Matching a wanted density of states near the Fermi level within crystals of space group Pm-3

The search covers 11 crystals of space group Pm-3. Target: a density of states near the Fermi level of 0.53 states/eV per atom, within 0.04 states/eV per atom. Each candidate is calculated in turn, with PBEsol in SIESTA 5.4.2. The structures were relaxed beforehand with r2SCAN. Each candidate's mean atomic mass is listed below. No calculation is needed for it.

```
candidate  mean atomic mass (u)
Nb6AlGa                    81.8
V6InSn                     67.4
Ti6InSn                    65.1
Ta6InSn                   164.9
Nb6InSn                    98.9
Nb6AlSn                    87.9
Nb6BiSb                   111.0
Nb6AlIn                    87.4
InW6Sn                    167.1
Nb6AlPb                    99.0
Ti6AlNi                    46.6
```

For crystals of space group Pm-3, mean atomic mass and density of states near the Fermi level tend to move in opposite directions. Earlier results show a higher mean atomic mass mostly paired with a lower density of states near the Fermi level. This steers the choice.

The search starts with Ta6InSn. The result is 1.38 states/eV per atom. Too high. InW6Sn, with a higher mean atomic mass of 167.1 u, comes next. It yields 0.54 states/eV per atom. The result for InW6Sn is 0.54 states/eV per atom, which meets the target. The search is done.